## Search among aluminium-doped crystals that contain nitrogen for a specified maximum gap near the Fermi level

A crystal with a maximum gap near the Fermi level of 0.54 eV, within 0.06 eV, was searched for among 9 aluminium-doped crystals that contain nitrogen. To this end, the maximum gap near the Fermi level was computed with VASP 6.6.1, using PBEsol, for one candidate at a time. For each candidate, the change in volume per atom obtained in earlier calculations is summarized in the table below.

| candidate | crystal structure | defect | change in volume (%) |
|---|---|---|---|
| Ge2SnN4 | P2_1/m | Al-doped, cell of 28 atoms | 0.36 |
| BC2N | Pmm2 | Al-doped, cell of 32 atoms | 4.81 |
| Sc4InN5 | I4/m | Al-doped, cell of 40 atoms | -1.71 |
| HfGe5N8 | I-4 | Al-doped, cell of 28 atoms | 0.24 |
| Ge3N4 | P6_3/m | Al-doped, cell of 28 atoms | 0.36 |
| Sc3InN4 | Cmmm | Al-doped, cell of 32 atoms | -2.13 |
| GaN | zinc blende | Al-doped, cell of 32 atoms | -0.49 |
| ZnSiN2 | R-3m | Al-doped, cell of 28 atoms | 0.39 |
| Sc2Ga3InN6 | Pm | Al-doped, cell of 24 atoms | -0.91 |

Among aluminium-doped crystals that contain nitrogen, a larger change in volume per atom has been found in earlier results to go mostly with a larger maximum gap near the Fermi level, and the selection was guided accordingly. A value of 2.18 eV was obtained for the first candidate, Al-doped ZnSiN2. The value being above the target, the next candidate was Al-doped Sc4InN5, which has a smaller change in volume per atom (-1.71 %). It gave 0.76 eV. A straight line through the last two results put the target at a change in volume per atom of about -2.04 %. Of the candidates left, Al-doped Sc3InN4 came nearest, at -2.13 %, and gave 0.57 eV. With this value, the crystal sought was found, and no further candidates were examined.